Calculations with r2SCAN in the unnamed code are used to find out at which thickness of a film with (110) faces the density of states near the Fermi level of RuSi (CsCl type) equals 0.643 states/eV per atom, to within 0.020 states/eV per atom. No run can be made at settings other than 4.1, 6.2, 8.2 and 10.3 Å.

Starting at 8.2 Å, the calculation returns 0.380 states/eV per atom. The result lies below the target. With only one run, the direction is not yet known, so the next run is placed at 6.2 Å. It gives 0.447 states/eV per atom. The last step helped without going far enough, so the search goes on to 4.1 Å. There the result is 0.630 states/eV per atom. This value matches 0.643 states/eV per atom within the tolerance, which ends the search.